# Screening crystals of space group R3m for one particular elastic constant C13

Among 9 crystals of space group R3m, we look for an elastic constant C13 of 53 GPa, within 2 GPa. Calculations with PBE+D3 in SIESTA handle one candidate at a time. Each candidate's volume per atom is already known from past calculations. The table gathers them in one place.

| candidate | volume per atom (Å³) |
|---|---|
| GaInS2 | 24.365 |
| NaAgBrCl | 23.785 |
| Mg2PBr | 27.402 |
| Al2AsP | 22.107 |
| Mg2PCl | 25.304 |
| Al2PN | 15.206 |
| MgZnSe2 | 24.827 |
| Mg2PI | 30.127 |
| Cd2SeS | 27.008 |

Among crystals of space group R3m, a larger volume per atom usually goes with a lower elastic constant C13. The search uses this as a guide.

First up is Mg2PI, with a result of 10 GPa. That is too low, so the next candidate should have a smaller volume per atom. The choice is Al2PN, whose volume per atom is 15.206 Å³. It gives 58 GPa. This is above the target. A candidate with a larger volume per atom should help, and NaAgBrCl has one, at 23.785 Å³. Its result is 25 GPa. The result falls short. We turn to a crystal with a smaller volume per atom: Al2AsP, at 22.107 Å³. Its result is 38 GPa. Here the search comes to an end. The results and the guiding rule suggest that the volume per atom of the wanted crystal lies between 15.206 Å³ and 22.107 Å³. Every untried candidate lies outside that range. The best result, 58 GPa, belonged to Al2PN. That closes the search after four runs.